Question: which of 12 films with (11-20) faces has an ionisation energy of 5.96 eV, within 0.06 eV? We calculate the ionisation energy with revPBE+D3(BJ) in VASP, one candidate at a time. The geometries come from an earlier relaxation with PBE, not from the method used for the values.

For every candidate, the band gap is available from earlier calculations. They are listed below.

```json
[
  {"candidate": "AlBAs2(11-20)", "crystal structure": "R3m", "film": "9.3 Å", "band gap (eV)": 0.5},
  {"candidate": "AlGaCu2O4(11-20)", "crystal structure": "P-3m1", "film": "7.4 Å", "band gap (eV)": 0.9},
  {"candidate": "GaAlAs2(11-20)", "crystal structure": "R3m", "film": "12.2 Å", "band gap (eV)": 1.0},
  {"candidate": "MgZnSeS(11-20)", "crystal structure": "P3m1", "film": "12.1 Å", "band gap (eV)": 2.5},
  {"candidate": "MgCdSeS(11-20)", "crystal structure": "R3m", "film": "8.4 Å", "band gap (eV)": 2.3},
  {"candidate": "In2SbP(11-20)", "crystal structure": "R3m", "film": "8.9 Å", "band gap (eV)": 0.9},
  {"candidate": "CaAl2Ge2(11-20)", "crystal structure": "P-3m1", "film": "8.4 Å", "band gap (eV)": 0.4},
  {"candidate": "GaIn2SbAs2(11-20)", "crystal structure": "P3m1", "film": "4.4 Å", "band gap (eV)": 1.3},
  {"candidate": "AlInAs2(11-20)", "crystal structure": "R3m", "film": "4.2 Å", "band gap (eV)": 1.8},
  {"candidate": "AlGaInAs3(11-20)", "crystal structure": "P3m1", "film": "6.3 Å", "band gap (eV)": 0.5},
  {"candidate": "Cd2SeS(11-20)", "crystal structure": "P3m1", "film": "8.6 Å", "band gap (eV)": 1.8},
  {"candidate": "Ge3Sn(11-20)", "crystal structure": "R3m", "film": "6.4 Å, H-capped", "band gap (eV)": 1.0}
]
```

In earlier results for films with (11-20) faces, band gap and ionisation energy mostly rise together: a larger band gap, a higher ionisation energy. That tells us where to look.

The first run, for AlBAs2(11-20), gives 4.84 eV.

The value falls short. A larger band gap should help, so AlInAs2(11-20), at 1.8 eV. It gives 5.30 eV.

Since that is too low, we pick a crystal with a larger band gap, namely MgZnSeS(11-20) at 2.5 eV. It gives 5.96 eV.

That fits, so the search stops with this crystal after three runs.